## Screening crystals that contain lead by mean nearest-neighbour distance

Goal: a mean nearest-neighbour distance of 2.256 Å, to within 0.040 Å. The candidates are 12 crystals that contain lead. PBEsol calculations in VASP 6.6.1 are run for one at a time.

The table lists the known mean atomic mass of each candidate:

| candidate | structure | mean atomic mass (u) |
|---|---|---|
| CaHfSnPbO6 | Pmm2 | 64.05 |
| SnPb2TeSe2 | I4/mmm | 136.44 |
| Au3Pb | Cu3Au type | 199.53 |
| AlPb2SbO6 | P4/mmm | 65.91 |
| BaZrPb2S7 | Imma | 78.85 |
| Ba2TaPbO6 | P4/mmm | 75.88 |
| NaPbO2 | P4/mmm | 65.55 |
| ZrPbSeO2 | P4/mmm | 81.88 |
| YbPbS2 | R-3m | 111.09 |
| La4Pb3 | I-43d | 168.18 |
| SnPb3Te4 | Pm-3m | 156.34 |
| SiGe2PbN4O2 | P1 | 46.86 |

For crystals that contain lead, earlier results help. When the mean atomic mass is higher, the mean nearest-neighbour distance is mostly larger as well. The choice follows this trend.

Candidate one is BaZrPb2S7. Its calculated mean nearest-neighbour distance is 2.661 Å.

Above target, so the search turns to a lower mean atomic mass. SiGe2PbN4O2 has 46.86 u and gives 1.771 Å.

A straight line through the last two results puts the target at a mean atomic mass of about 64.29 u. Of those left, CaHfSnPbO6 comes nearest, at 64.05 u. It gives 2.119 Å.

Draw a straight line through the last two results. It reaches the target near a mean atomic mass of 70.82 u. The closest remaining candidate is AlPb2SbO6 (65.91 u), which gives 2.087 Å.

The result for AlPb2SbO6 moved away from the target. The rule of thumb failed here. Mean atomic mass is not all that counts. The search goes on. We continue with Ba2TaPbO6, whose mean atomic mass is higher at 75.88 u, because the last result is too low. This yields 2.231 Å.

That is close enough to 2.256 Å. The search ends after five runs.